Which thickness of a film with (110) faces brings the electron affinity of PbTe (rock salt) to 3.93 eV, within 0.02 eV? The answer is sought with PBEsol in GPAW. Calculations are available only at the following settings: 4.6, 9.1, 13.7 and 18.2 Å.

The first run, at 4.6 Å, gives 3.66 eV.

The opening run took the outermost setting and fell short of the target. This leaves a single direction open. Moving to 9.1 Å gives 3.94 eV.

With this value inside the tolerance, no further runs are needed.